The task is to pick from 10 crystals that contain lead the one whose volume per atom comes within 0.6 Å³ of 23.4 Å³. Calculations with PBEsol in VASP are run for one candidate at a time. The table below gives the mean atomic mass of each candidate, which is known in advance.

\begin{tabular}{lr}
\hline
candidate & mean atomic mass (u) \\
\hline
Si6Ge2PbC5 (R3m) & 41.5 \\
MgPb3S4 (R-3m) & 96.8 \\
PbBi (P2\_1/m) & 208.1 \\
Sc3PbS4 (Pm-3m) & 58.8 \\
TiRePb2O6 (Fm-3m) & 74.4 \\
Hf2SnPb3O9 (P4mm) & 82.8 \\
Pb4Se3S (Pmm2) & 137.2 \\
Sn2Pb3Se2S3 (C2/m) & 111.3 \\
Li2PbO3 (Cmc2\_1) & 44.8 \\
WSi3Pb3O12 (R3) & 56.9 \\
\hline
\end{tabular}

Earlier results for crystals that contain lead show that those with a higher mean atomic mass mostly have a larger volume per atom, and we use this to guide the choice among the candidates.

The search opens with Pb4Se3S, whose volume per atom is 27.8 Å³. We are above the target and therefore move to a lower mean atomic mass. For Sn2Pb3Se2S3, at 111.3 u, we find 25.9 Å³. A linear estimate from the last two points places the target at a mean atomic mass of roughly 77.2 u. We therefore take TiRePb2O6 (74.4 u), the nearest of those left, and obtain 12.3 Å³. The straight line through the two latest results meets the target at a mean atomic mass of about 104.5 u. Among the remaining crystals MgPb3S4, with 96.8 u, is closest, and its result is 23.6 Å³. This crystal is therefore the one we were looking for.